Finding the strain along [110] under uniaxial stress that sets the volume per atom of BaNaZrBiO6 (P4/nmm)

We look for the strain along [110] under uniaxial stress at which BaNaZrBiO6 (P4/nmm) has a volume per atom of 15.055 Å³. A deviation of up to 0.007 Å³ is accepted. Each run is a MACE-MPA-0 calculation with MACE. Runs are only possible at -1.5, -1, -0.5 and 0 %.

The first run, at 0 %, gives 15.149 Å³.
The search stands at a value that is too high. It is known that stretching a crystal usually gives it more volume. Following that, the next setting is −1 %. It gives 15.054 Å³.
That is within the tolerance of the target. The search ends here.
For exactly 15.055 Å³, interpolation gives a setting of about −0.989 %.